# The mean nearest-neighbour distance of SrCN2 (R-3m) as a function of biaxial strain in the (0001) plane, with a search for a target value

At which biaxial strain in the (0001) plane does the mean nearest-neighbour distance of SrCN2 (R-3m) reach 1.5825 Å, within 0.0005 Å? I answer this with LDA calculations in SIESTA 5.4.2. The available settings are -1.6, -0.8, 0, +0.8 and +1.6 %, and I have no runs between them.

My first run is at 0 % and yields 1.5801 Å. So far the result is too low, and stretching a crystal usually moves its atoms apart. I therefore tried +1.6 % next and got 1.5851 Å. A linear estimate from the last two runs puts the target near +0.77 %, so I run at +0.8 %, the closest available setting. It gives 1.5826 Å. This falls within the tolerance, so I ended the search.